**The energy above the bulk of sheets that contain phosphorus: a search for a given value**

This search aimed to find, among 13 sheets that contain phosphorus, one whose energy above the bulk came within 0.010 J/m² of 0.560 J/m². Each candidate was calculated in turn with PET-MAD-S 1.6+D3(BJ) using UPET. Before the search, the mean nearest-neighbour distance of every candidate was available from earlier work, and these values were tabulated as follows.

```
candidate            form  mean nearest-neighbour distance (Å)
AgBiPCl          3 layers                                2.673
ZnPS3            2 layers                                2.131
MoPBr        single layer                                2.484
Li2Mo6P3Cl3  single layer                                2.523
SiP2             2 layers                                2.247
B4PN3        single layer                                1.509
As4P3Br3     single layer                                2.477
ZnAl2P2I2    single layer                                2.385
Ti2AsPCl2        2 layers                                2.442
Cd2SbPS6     single layer                                2.292
ScAgP2S6         2 layers                                2.157
Be2PI            2 layers                                2.186
P2S3         single layer                                2.122
```

Among sheets that contain phosphorus, earlier results had shown that a larger mean nearest-neighbour distance was mostly accompanied by a higher energy above the bulk. I used this to choose the next candidate.

First, Cd2SbPS6 was calculated, with a result of 0.299 J/m². The result was too low. A candidate with a larger mean nearest-neighbour distance was therefore chosen, AgBiPCl at 2.673 Å, and it gave 0.939 J/m². Based on a linear estimate from the last two results, the target corresponded to a mean nearest-neighbour distance of about 2.447 Å. Next came Ti2AsPCl2, the nearest remaining candidate (2.442 Å), which gave 0.481 J/m². From the last two results, a straight line suggested a mean nearest-neighbour distance of about 2.482 Å. Among those left, MoPBr was nearest at 2.484 Å, and its result was 0.563 J/m². This was the crystal that had been sought, and the search ended there.